# Search over pressure for a chosen density of AlP (wurtzite)

This search sought the pressure giving AlP (wurtzite) a density of 2.35 g/cm³, within 0.01 g/cm³. All runs used GFN1-xTB with tblite. Runs were possible only at 0, 1, 2, 3 and 4 GPa.

Run 1 was made at 0 GPa and gave 2.24 g/cm³. It is known that pressure raises the density. Because the current value was too low, 1 GPa was chosen next. It gave 2.27 g/cm³. A straight line through the two latest runs gave about 3.7 GPa for the target, so the next run was at 4 GPa, the closest available. It gave 2.35 g/cm³. This was close enough to 2.35 g/cm³ to end the search. In total it took three runs.